To find the pressure at which Si2N2O (Cmc2_1) attains a band gap of 5.477 eV, within 0.030 eV, we performed a series of PBE calculations with VASP 6.6.1. Since runs are possible only at 0, 5, 10 and 15 GPa, the answer is restricted to these values.

The search started from 0 GPa, which gives a value of 4.920 eV.

With the first run at the edge of the range giving too low a value, the search could continue in one direction only, and the run at 5 GPa then gave 5.264 eV.

From a linear estimate through the previous two runs, the target should lie at about 8.1 GPa. The closest setting that can be used is 10 GPa, and it gives 5.488 eV.

This is close enough to the target of 5.477 eV to fall within the tolerance, which ended the search.

The table below lists all of the runs described above in the order in which they were performed.

| pressure (GPa) | band gap (eV) |
|---|---|
| 0 | 4.920 |
| 5 | 5.264 |
| 10 | 5.488 |